The task is to find which of 13 crystals that contain potassium has a band gap of 1.01 eV, to within 0.10 eV. The band gap is calculated for one candidate at a time with PW91 in PySCF. Before these calculations, all structures had been relaxed using PBE.

Known values of mean atomic mass for the candidates are as follows.

| candidate | mean atomic mass (u) |
|---|---|
| K2AgP (Cmcm) | 54.3 |
| CsKAgSbCl6 (F-43m) | 61.4 |
| K2ReBr3Cl3 (R3m) | 67.8 |
| K2AgAs (Cmcm) | 65.2 |
| KNbO3 (Amm2) | 36.0 |
| K2AgSbCl6 (Fm-3m) | 52.1 |
| K2Hg3Ge2S8 (C2) | 72.1 |
| K2PtBr6 (Fm-3m) | 83.6 |
| RbKAl2Ge2O8 (P3) | 32.3 |
| K4Ag2AsP (Amm2) | 59.8 |
| KMgF3 (cubic perovskite) | 24.1 |
| K2BaSi4 (Ima2) | 46.8 |
| KAu2 (P6_3/mmc) | 144.3 |

Earlier results for crystals that contain potassium show that those with a higher mean atomic mass mostly have a smaller band gap. This guides the choice of candidates.

We began with KMgF3, which gives 6.98 eV. Being too high, this points towards a higher mean atomic mass. The candidate KAu2, with a mean atomic mass of 144.3 u, gives 0.00 eV. The value falls short of the target. We therefore moved to K2PtBr6, whose mean atomic mass is lower at 83.6 u, and obtained 1.07 eV. That matches the target of 1.01 eV, so this is the crystal being looked for.